**Finding the biaxial strain in the (0001) plane at which Al3In2N5 (R-3m) reaches a target mean nearest-neighbour distance**

The task is to bring the mean nearest-neighbour distance of Al3In2N5 (R-3m) to 2.094 Å, within 0.002 Å, by changing the biaxial strain in the (0001) plane. Each run is a PET-OMAD-S calculation in UPET. Only a fixed set of settings can be used. These are -1.2, 0, +1.2 and +2.4 %.

The first setting is +2.4 %. It gives 2.142 Å. From physics we know that stretching a crystal usually moves its atoms apart. The current value is too high, so we move to 0 %. The result is 2.110 Å.

A straight line through the last two runs reaches the target at about −1.2 %. The nearest available setting is −1.2 %. It gives 2.094 Å. This is close enough to 2.094 Å. The search ends after three runs.